Screening crystals that contain zirconium by maximum zone-centre phonon frequency without LO shift

One at a time, 15 crystals that contain zirconium are calculated with MACE-MPA-0 in MACE until one reaches a maximum zone-centre phonon frequency without LO shift of 225.6 cm⁻¹, within 20.0 cm⁻¹. For each candidate, the volume per atom from earlier calculations is as follows:

\begin{tabular}{lr}
\hline
candidate & volume per atom (Å³) \\
\hline
ZrPb2O6 (C222) & 27.0 \\
ZrHf3Se8 (P-4m2) & 24.1 \\
ZrHf2S6 (Immm) & 20.3 \\
Rb4ZrSe4 (P-43m) & 37.9 \\
ZrTiCu2 (Cm) & 16.1 \\
Zr2VCN2 (I4mm) & 11.6 \\
Zr2HfTiN2 (Amm2) & 15.1 \\
Zr2CO (R-3m) & 12.7 \\
Ba2ZrTiO6 (P4mm) & 14.3 \\
Zr3Sn3N8 (Imm2) & 13.8 \\
Ba3ZrNbSnO9 (Amm2) & 14.9 \\
ZrNbSi2O8 (I-4) & 10.0 \\
Zr3Ti4TaSi8 (Pmm2) & 16.1 \\
ZrHf2TaO8 (Amm2) & 11.2 \\
ZrHfCoP (P2\_1/m) & 16.3 \\
\hline
\end{tabular}

Among crystals that contain zirconium, earlier results link a larger volume per atom to a lower maximum zone-centre phonon frequency without LO shift in most cases. The search uses this. First calculated is Zr3Ti4TaSi8: 369.0 cm⁻¹. This is too high, so the next candidate has a larger volume per atom: ZrHf2S6, at 20.3 Å³. It gives 267.0 cm⁻¹. By a linear estimate from the last two results, the target lies near a volume per atom of 22.0 Å³. The closest candidate left is ZrHf3Se8 (24.1 Å³), which yields 211.7 cm⁻¹. With this result, the crystal sought is found after three runs.